**Finding the biaxial strain in the (11-20) plane at which Mg2Zn3CdSe6 (P3m1) reaches a chosen strain normal to the plane**

For Mg2Zn3CdSe6 (P3m1), the question is what biaxial strain in the (11-20) plane gives a strain normal to the plane of 0.5 %, within 0.1 %. Runs at different settings were calculated in GPAW with PBEsol. It should be kept in mind that runs are possible only at -1, -0.5, +0.5 and +1 %.

A first run is made at -1 %, and it gives 1.0 %. Because a crystal that is stretched in a plane usually gets thinner across it, and the value at this point is too high, it makes sense to move to +0.5 %. This run gave -0.5 %. A straight line through the last two runs reaches the target at about -0.50 %. The nearest setting available is -0.5 %, which gives 0.5 %. This result is close enough to the target of 0.5 %, and the search stops after three runs.